Dependence of the lattice parameter a of Sc2Ga2InN5 (R3m) on the pressure

For Sc2Ga2InN5 (R3m), the pressure is varied until the calculated lattice parameter a equals 3.1368 Å within 0.0010 Å. All runs use r2SCAN in VASP. Calculations are available only at the settings 0, 1.5, 3 and 6 GPa.

The first run, at 0 GPa, gives 3.1436 Å. It is established that pressure usually shortens the lattice parameters. Since the value so far is too high, the search moved to 3 GPa, where the calculation gave 3.1294 Å. The last two results, joined by a straight line, point to about 1.4 GPa. Since the nearest available setting is 1.5 GPa, the next run is made there. It gives 3.1364 Å. The result falls within the tolerance, which ends the search after three runs.

Each run mentioned above appears in the table below, listed in the order of its calculation.

```
pressure (GPa)   a (Å)
0               3.1436
3               3.1294
1.5             3.1364
```